Finding the share of S replaced by Se that gives PtTeS (P-3m1) a chosen lattice parameter a

Problem: find the share of S replaced by Se for which the calculated lattice parameter a of PtTeS (P-3m1) lies within 0.0050 Å of 3.8406 Å. Method: PBE+D3(BJ), in the unnamed plane-wave code. Only the following settings are available for runs: 0, 16.7, 50, 83.3 and 100 %.

The first run, at 0 %, gives 3.8263 Å. An initial calculation at the limit of the range gave a value below the target. Only settings in one direction are therefore left, and 50 % follows with 3.8754 Å. From a straight line through the last two points we estimate 15 %. The closest setting available is 16.7 %, giving 3.8425 Å. This result is close enough to the target of 3.8406 Å, and we stop here after three runs.

The table below lists every run described above, in the order in which it was carried out.

```
share replaced (%)   a (Å)
0                   3.8263
50                  3.8754
16.7                3.8425
```